The strain along [001] under uniaxial stress at which the mean nearest-neighbour distance of TaNb5N6 (Imm2) equals 2.2172 Å, to within 0.0010 Å, is found by calculations in VASP with r2SCAN. The calculations are restricted to the settings -3, -2, -1 and 0 %.

First run: 0 %, result 2.2242 Å. The last result is too high, and stretching a crystal usually moves its atoms apart. Accordingly, −2 % is tried next. It yields 2.2080 Å. A line through the last two points meets the target at about −0.9 %. The run at −1 %, the nearest setting, yields 2.2169 Å. The deviation from the target 2.2172 Å is within the tolerance. The search ends here.